We sought the strain along [110] under uniaxial stress at which the volume per atom of NaLaMn2O6 (P4/mmm) reaches 10.65 Å³, within 0.01 Å³, using PBEsol calculations in VASP. Only the settings -1.6, -0.8, 0, +0.8 and +1.6 % are accessible in the present set of runs.

The first run, at -1.6 %, gives 10.58 Å³.

At this stage the result was too low. It is known that stretching a crystal usually gives it more volume, so 0 % was chosen next, giving 10.65 Å³.

The result agrees with the target of 10.65 Å³ within the tolerance, so the search stopped here.